### Search of crystals of three elements for a set value of minimum direct gap

Calculations with PBE0@PBE in GPAW 26.7.0 are used to find, among 12 crystals of three elements, one whose minimum direct gap is 4.689 eV within 0.200 eV. Candidates are taken one at a time. The geometries were taken from an earlier relaxation with PBE. Known values of mean atomic mass for the candidates are as follows.

```json
[
  {"candidate": "SnSiO4", "structure": "I4_1/a", "mean atomic mass (u)": 35.1},
  {"candidate": "Ga2PbO4", "structure": "Ama2", "mean atomic mass (u)": 58.7},
  {"candidate": "RbBiO2", "structure": "R-3m", "mean atomic mass (u)": 81.6},
  {"candidate": "MgGeN2", "structure": "R-3m", "mean atomic mass (u)": 31.2},
  {"candidate": "ZnSnF6", "structure": "Pm", "mean atomic mass (u)": 37.3},
  {"candidate": "MgZn5O6", "structure": "Cm", "mean atomic mass (u)": 37.3},
  {"candidate": "Lu2Ge2O5", "structure": "P-3m1", "mean atomic mass (u)": 63.9},
  {"candidate": "Ga2PbO4", "structure": "Cc", "mean atomic mass (u)": 58.7},
  {"candidate": "SiGeO4", "structure": "C222_1", "mean atomic mass (u)": 27.5},
  {"candidate": "SiGeO4", "structure": "I-4", "mean atomic mass (u)": 27.5},
  {"candidate": "HgPb2Se3", "structure": "P-3m1", "mean atomic mass (u)": 142.0},
  {"candidate": "Si10GeSn", "structure": "Cm", "mean atomic mass (u)": 39.3}
]
```

In earlier results for crystals of three elements, a smaller minimum direct gap was mostly found where the mean atomic mass was higher. This relation, limited to crystals of three elements, is used to select candidates. The search starts with MgZn5O6, which gives 3.531 eV. The result is below the target, which points to a crystal with a lower mean atomic mass. SiGeO4 (C222_1), whose mean atomic mass is 27.5 u, gives 6.722 eV. A linear estimate from the last two results places the target at a mean atomic mass of about 33.7 u. The nearest remaining candidate is SnSiO4, at 35.1 u, which yields 4.236 eV. The last two results, taken on a straight line, point to a mean atomic mass of about 33.7 u. Of those still untried, MgGeN2 (31.2 u) lies closest, and it gives 4.581 eV. Being within the tolerance, this crystal satisfies the search, and no further candidates are examined.